The question here is which of 12 crystals that contain niobium has a volume per atom of 19.1 Å³, within 0.7 Å³. The volume per atom is calculated one candidate at a time with PBEsol in CP2K. The mean atomic mass of each candidate is already known and is listed in the table below.

| candidate | structure | mean atomic mass (u) |
|---|---|---|
| Zr2TaNbN4 | Pmm2 | 64 |
| YNbCoAu | Amm2 | 109 |
| NbW3 | Ama2 | 161 |
| Ba3SrTaNbSe9 | P3m1 | 99 |
| Ta2Nb2V2C5N | Pm | 60 |
| TaNbTe8 | P422 | 129 |
| CaNb2PbO6 | P4/mmm | 53 |
| NbCo2Ni | P4/mmm | 67 |
| LaLuTaNbO8 | P2 | 60 |
| NbSnPb2O6 | P4mm | 72 |
| CsNbO3 | P4mm | 55 |
| NbN | Cm | 53 |

Earlier results for crystals that contain niobium show that those with a higher mean atomic mass mostly also have a larger volume per atom. This was used to guide the choice of candidates.

Starting with Zr2TaNbN4, the volume per atom comes out as 11.2 Å³.

The result lies below the target, so Ba3SrTaNbSe9 is tried next, as its mean atomic mass is higher (99 u). It gives 31.0 Å³.

A linear estimate points to a mean atomic mass of about 78 u. Among the remaining crystals, NbSnPb2O6 is closest (72 u). For it, 15.0 Å³ is found.

Since no untried candidate has a mean atomic mass between 72 u and 99 u, which is where the results and the search rule place the wanted crystal, the search ends without a result. NbSnPb2O6 came closest, with 15.0 Å³.